Among 8 crystals of space group C222_1, we look for one with a minimum direct gap of 6.294 eV within 0.200 eV, calculating the minimum direct gap with SCAN in VASP for one candidate at a time. Before these calculations, the crystal structures are relaxed with r2SCAN.

The table below lists the known mean atomic mass of every candidate.

<table>
<tr><th>candidate</th><th>mean atomic mass (u)</th></tr>
<tr><td>AlPO4</td><td>20</td></tr>
<tr><td>AlGa2AsP2</td><td>51</td></tr>
<tr><td>SiO2</td><td>20</td></tr>
<tr><td>AlGa2Sb2As</td><td>81</td></tr>
<tr><td>AlGa2AsN2</td><td>45</td></tr>
<tr><td>SiGeO4</td><td>27</td></tr>
<tr><td>K4ZnBi2</td><td>91</td></tr>
<tr><td>SnPbF4</td><td>67</td></tr>
</table>

The choice follows a trend from earlier results for crystals of space group C222_1: where the mean atomic mass is higher, the minimum direct gap is mostly smaller.

We calculate SiGeO4 first and obtain 5.112 eV. This is too low, so we turn to a crystal with a lower mean atomic mass: AlPO4, with 20 u, which gives 6.230 eV. With this value within the tolerance, the search has found its crystal after two runs.